### Finding the biaxial strain in the (001) plane that gives Bi2SeO2 (I4/mmm) the wanted volume per atom

The goal is a volume per atom of 18.94 Å³ for Bi2SeO2 (I4/mmm), within 0.03 Å³. We vary the biaxial strain in the (001) plane and calculate each setting with PBE+D4 in CP2K. Only 0, +0.75, +1.5 and +2.25 % are available as settings for the runs.

Starting at +2.25 %, we obtain 19.12 Å³.

With the value too high, we turn to +0.75 %, because stretching a crystal usually gives it more volume. This run gives 18.77 Å³.

Fitting a straight line to the last two runs puts the target near +1.48 %. We take +1.5 %, the closest setting, which yields 18.95 Å³.

The result falls within the tolerance, and we stop after three runs.